Using rev-vdW-DF2 in VASP 6.6.1, we look for the pressure at which InB5As6 (Amm2) reaches a lattice parameter a of 6.38 Å, allowing a deviation of 0.04 Å. The calculations can only be run at the following settings: 0, 1.5, 3 and 6 GPa.

A first calculation at 0 GPa yields 7.22 Å.

Our current result is too high. We know from physics that pressure usually shortens the lattice parameters. This points to 1.5 GPa as the next setting, and the calculation gives 6.91 Å.

Drawing a straight line through the last two results, we expect the target near 4.1 GPa. We run the closest available setting, 3 GPa, and obtain 6.70 Å.

The linear estimate from the last two runs is about 5.3 GPa. The nearest available setting is 6 GPa, and there the value is 6.40 Å.

This result is close enough to the target of 6.38 Å, and the search stops after four runs.